To find which of 8 crystals of space group P-42m that contain phosphorus reaches a lattice parameter a of 6.13 Å within 0.05 Å, the candidates are calculated one by one with LDA in CP2K 2026.2.

Already known for all candidates, the mean atomic mass is collected in the table below.

```
candidate  mean atomic mass (u)
AlGaB2P4                     30
Ga4SbAs2P                    73
B4SbAs2P                     43
Zn5CdP4                      56
In4SbAsP2                    90
Al4SbAs2P                    51
In4SbAs2P                    95
Al4SbAsP2                    46
```

Among crystals of space group P-42m that contain phosphorus, a higher mean atomic mass has mostly gone with a larger lattice parameter a in earlier results, and the choice of candidates follows this.

First, AlGaB2P4 is calculated, giving a lattice parameter a of 4.87 Å.

To bring the value up, the next candidate is In4SbAsP2, whose mean atomic mass is higher at 90 u. The result is 6.04 Å.

Drawing a straight line through the last two results places the target near a mean atomic mass of 95 u. The closest remaining candidate is In4SbAs2P, with 95 u, which yields 6.11 Å.

This crystal is therefore the one that was sought.